# Searching among crystals of space group Pmmm for a given Young's modulus

To find a Young's modulus of 73.5 GPa, within 10.0 GPa, among 13 crystals of space group Pmmm, we calculate the Young's modulus of single candidates in turn, with PBE in VASP 6.6.1. The mean nearest-neighbour distance of each candidate is known from earlier calculations and is listed below.

| candidate | mean nearest-neighbour distance (Å) |
|---|---|
| NiAg2Pd | 2.7444 |
| TaAlB4 | 1.9615 |
| CsSnI2Cl | 3.2349 |
| NiIrW2 | 2.6694 |
| ZrGeO4 | 1.9908 |
| NaLi3H4 | 2.0527 |
| CoNiPt2 | 2.6518 |
| VAlB4 | 1.9266 |
| ZnNi2Re | 2.5558 |
| SnPb3Se2S2 | 3.0248 |
| YSc2N3 | 2.3023 |
| Sc3AlN4 | 2.1755 |
| NbAlB4 | 1.9622 |

We let earlier results for crystals of space group Pmmm guide the choice. In those, a larger mean nearest-neighbour distance mostly came with a lower Young's modulus.

1. We begin with NiAg2Pd, for which the calculation gives 102.2 GPa.
2. The value lies above the target. Moving to a larger mean nearest-neighbour distance, we calculate SnPb3Se2S2, whose mean nearest-neighbour distance is 3.0248 Å, and get 72.3 GPa.

This value is within the tolerance, so this crystal is the one we wanted.